BaZrSeO2 (P4/mmm): finding the pressure for a given minimum direct gap

Question: at which pressure does the minimum direct gap of BaZrSeO2 (P4/mmm) reach 2.434 eV, within 0.005 eV? Calculations with r2SCAN in the unnamed code answer it. Only the following settings are available: 0, 2.5, 5 and 10 GPa.

First run: 0 GPa, giving 2.449 eV. A value that is too high at an end setting leaves one direction open. The search takes that direction. 2.5 GPa gives 2.425 eV. No setting reaches 2.434 eV within the tolerance. The two neighbouring settings 0 GPa and 2.5 GPa give results on either side of it. Of these, 2.5 GPa is closer, with 2.425 eV. Drawing a straight line between the results gives roughly 1.6 GPa.